For Li2TiWO6 (R3), we want to find the pressure at which the lattice parameter c comes to 14.081 Å, within 0.040 Å. We answer this with calculations using PET-OMat-S in UPET. Only the following settings are open to us for calculations: 0, 3, 6 and 9 GPa. Any answer must come from one of these.

The search starts at 0 GPa, where the result is 14.367 Å.

The value so far is too high. We know that pressure usually shortens the lattice parameters, so the next setting should lie on the side this points to. We try 3 GPa, which gives 14.078 Å. We have reached 14.081 Å within the tolerance, and the search ends here.